The task is to find the biaxial strain in the (001) plane at which the volume per atom of Ca3PbF8 (Cmmm) reaches 14.73 Å³, within 0.05 Å³. This is determined by calculations with PBE in GPAW. Settings other than -3, -1.5, 0, +1.5 and +3 % cannot be run.

A first calculation at +3 % yields 15.42 Å³. So far the value is too high. It is known that stretching a crystal usually gives it more volume. The next setting is therefore 0 %, which gives 14.96 Å³. A linear estimate from the last two points puts the target near -1.5 %. The run at -1.5 %, the closest available setting, gives 14.74 Å³. This meets the target of 14.73 Å³ within the tolerance, and the search stops here.